**Search for a target mean nearest-neighbour distance among crystals that contain cobalt**

We sought the crystal among 11 crystals that contain cobalt whose mean nearest-neighbour distance is 2.5382 Å, within 0.0100 Å. The mean nearest-neighbour distance was calculated for one candidate at a time with LDA in VASP.

The mean atomic mass of each candidate is already known and is listed below.

\begin{tabular}{lrr}
\hline
candidate & structure & mean atomic mass (u) \\
\hline
MnCo & WC type & 56.94 \\
Co3NiSi4 & R3 & 43.48 \\
VCo2Si2 & I4/mmm & 45.00 \\
CoNi3PdPt3 & P-4m2 & 115.83 \\
ZnCo2Ag & C2/m & 72.78 \\
In4CoPd & P4/mmm & 104.11 \\
TaCo6W & P-6m2 & 89.80 \\
FeCoC2O6 & R-3 & 23.48 \\
Mn2Fe4CoNi & R3m & 56.36 \\
TaCo2W2 & I4/mmm & 133.30 \\
Co2IrSn3 & Cmmm & 111.04 \\
\hline
\end{tabular}

The search is guided by a trend seen in earlier results for crystals that contain cobalt. In these, a higher mean atomic mass is mostly accompanied by a larger mean nearest-neighbour distance. We started with FeCoC2O6, which gave 1.4418 Å. With the result below the target, we turned to TaCo2W2, whose mean atomic mass of 133.30 u is higher. It yielded 2.5408 Å. It is therefore the crystal that was looked for. The search required two runs.